**On the choice of share of Ga replaced by Al that gives Ga2In2Se3S (P3m1) a desired band gap**

Calculations with PBE+D3(BJ) in Quantum ESPRESSO are used to determine the share of Ga replaced by Al at which Ga2In2Se3S (P3m1) attains a band gap of 1.04 eV, to within 0.03 eV. It should be kept in mind that the available settings are restricted to 0, 25, 50, 75 and 100 %, and no calculation can be performed between or beyond them.

A first calculation at 0 % yields 0.43 eV. The search began at an end of the available settings, where the result proved too low. With every remaining option on the opposite side, the natural next step was 25 %, and it produced 0.54 eV. The direction was right but the step too small, so the next run is made further on, at 75 %, and gives 0.94 eV. This is closer, though not yet close enough, so we continue in the same direction to 100 %, where the result is 1.03 eV. That is close enough to 1.04 eV, so no further run is needed.